### Tuning the volume per atom of SrO (rock salt) by share of Sr replaced by Ba

Goal: find the share of Sr replaced by Ba that brings the volume per atom of SrO (rock salt) to 17.47 Å³ within 0.20 Å³, using PET-OMAD-S calculations in UPET 0.3.1. Runs are available only at 0, 25, 50, 75 and 100 %.

My first setting was 25 %, which gives 17.97 Å³.

Too high. A single run gives no direction, so I added a run at 0 % and got 16.82 Å³. I have to report that none of the settings fits. 0 % and 25 % are neighbours and bracket 17.47 Å³, but both are outside tolerance. Of the two, 25 % is closer at 17.97 Å³. A linear estimate between them gives about 14 %.